This page records a search among 8 crystals of four elements for a mean nearest-neighbour distance of 2.1569 Å, within 0.0300 Å. Each candidate is calculated in turn with PBEsol in GPAW 26.7.0. The table below gives the known mean atomic mass of every candidate.

| candidate | mean atomic mass (u) |
|---|---|
| Co2WSiO7 (Cm) | 40.2 |
| Zn4Si3GeAs8 (C2) | 63.6 |
| BaAuSi2Ge (I4mm) | 92.6 |
| MgZn2CdSe4 (Pm) | 72.9 |
| CdPb2SeS2 (I4/mmm) | 111.7 |
| ScGaGeTe4 (I-4m2) | 99.7 |
| CaAlAsO (P6_3mc) | 39.5 |
| LiIn3P2Te2 (P-4m2) | 83.6 |

Earlier results for crystals of four elements show that those with a higher mean atomic mass mostly have a larger mean nearest-neighbour distance. This was used to guide the choice of candidates. For LiIn3P2Te2, the first candidate, a mean nearest-neighbour distance of 2.6123 Å is calculated. The value lies above the target, and a candidate with a lower mean atomic mass is taken: Co2WSiO7 (40.2 u), which gives 1.7629 Å. Fitting a straight line to the last two results gives a mean atomic mass of about 60.3 u. So Zn4Si3GeAs8 is next, at 63.6 u. Its result is 2.3715 Å. Search outcome: no match. According to the guiding rule and the values computed so far, the wanted crystal should have a mean atomic mass in the range 40.2 u to 63.6 u. No candidate left untested falls within this range. The closest value, 2.3715 Å, was given by Zn4Si3GeAs8.